Take 13 crystals that contain indium. We look for a longitudinal speed of sound of 4.4 km/s, with a tolerance of 0.2 km/s. We calculate one crystal after another with SevenNet-0 in SevenNet. One thing is known in advance: the mean atomic mass. This table gives it for each candidate.

```
candidate             mean atomic mass (u)
Nb2GaInO8 (P2)                        41.5
AlGaIn2Se6 (P-6m2)                    80.0
Ga2InSb3 (Cm)                        103.3
ScGaIn4N6 (P3m1)                      54.8
Al3InSbAs3 (Ima2)                     67.8
In8Cu5Au3 (P-3m1)                    114.2
AlIn3O6 (R32)                         46.7
Sc6GaInN8 (C2/m)                      35.4
In4N3F3 (C2)                          55.8
Al3InO6 (C2/m)                        29.2
GaIn4Sb2As3 (Cm)                      99.7
KInPd (half-Heusler)                  86.8
In3Sb2P (I-4m2)                      103.2
```

For crystals that contain indium, a higher mean atomic mass mostly goes with a lower longitudinal speed of sound. That is what earlier results show. So it guides which candidate we pick.

The search begins with AlIn3O6. Its longitudinal speed of sound is 6.1 km/s. The value is above the target. Next comes a crystal with a higher mean atomic mass: AlGaIn2Se6, at 80.0 u. Its result is 3.5 km/s. Use the last two results for a linear estimate. It gives a mean atomic mass near 68.5 u. The best match left is Al3InSbAs3, at 67.8 u, which gives 4.5 km/s. That result falls inside the tolerance. The search ends here with this crystal, after three runs.